**A target Young's modulus among crystals that contain nickel**

We are looking for a crystal among 10 crystals that contain nickel whose Young's modulus is 141.6 GPa to within 2.0 GPa. The Young's modulus is calculated for one candidate after another, using EAM in LAMMPS. For each candidate, the mean nearest-neighbour distance is known from previous calculations. These values are collected here.

| candidate | mean nearest-neighbour distance (Å) |
|---|---|
| Co4Ni5Cu3 (Pmm2) | 2.51 |
| CoNi3Pt2 (Cm) | 2.51 |
| FeNiPt (Imm2) | 2.52 |
| Co5Ni4Ag (P3m1) | 2.50 |
| CoNi2Pd (C2/m) | 2.53 |
| Fe2Co2Ni7Pt (Pmm2) | 2.49 |
| Ni12Pd2Pt (C2/m) | 2.50 |
| NiCu2Pt (R-3m) | 2.53 |
| Ta4NiPt (I422) | 2.64 |
| Ni4Pt (R-3m) | 2.49 |

Earlier results for crystals that contain nickel show that those with a larger mean nearest-neighbour distance mostly have a lower Young's modulus. We used this to guide our choice of candidates.

The calculation for CoNi3Pt2, the first candidate, gives 163.5 GPa.

We need to bring the value down, so the next crystal should have a larger mean nearest-neighbour distance. We pick CoNi2Pd (2.53 Å) and get 153.4 GPa.

This is too high, so we next take a crystal with a larger mean nearest-neighbour distance: Ta4NiPt, whose mean nearest-neighbour distance is 2.64 Å. It gives 141.6 GPa.

So this is the crystal that was sought, and the search ends at this point.